The aim is to find, among 11 crystals that contain phosphorus, a crystal with a Debye temperature of 399.5 K within 10.0 K. Candidates are calculated one after another with PET-MAD-S 1.6+D3(BJ) in UPET 0.3.1. Already available for all candidates is the mean atomic mass, shown in the table.

```
candidate           mean atomic mass (u)
RuP2 (Pnnm)                           54
FeP2 (Pnnm)                           39
Ga4SbAs2P (Cm)                        73
Al7Sb4P3 (R3m)                        55
AlIn2AsP2 (Cm)                        66
Al6Sb2As3P (Pmm2)                     55
Ga5SbAs2P2 (R3m)                      68
AlIn2As2P (Cm)                        73
AlGa3In2P6 (C2)                       54
AlGa3In2As3P3 (P1)                    65
Al4SbAsP2 (Pmm2)                      46
```

Earlier results for crystals that contain phosphorus show that those with a higher mean atomic mass mostly have a lower Debye temperature. This guides the choice of candidates.

First in line is Ga4SbAs2P, with a calculated value of 320.9 K. This is too low, so a crystal with a lower mean atomic mass is tried next: AlIn2AsP2, whose mean atomic mass is 66 u. It gives 313.1 K. The rule of thumb did not hold for AlIn2AsP2, whose result lies further from the target. The mean atomic mass alone does not decide the outcome, and the search continues. To bring the value up, the search moves to a lower mean atomic mass. With 55 u, Al7Sb4P3 is chosen, and it gives 342.5 K. Too low. A lower mean atomic mass should help, so AlGa3In2P6 (54 u) comes next and yields 378.1 K. The result lies below the target. The next candidate therefore has a lower mean atomic mass: Al4SbAsP2, at 46 u, which gives 399.4 K. This crystal is the one that was looked for, and the search ends here.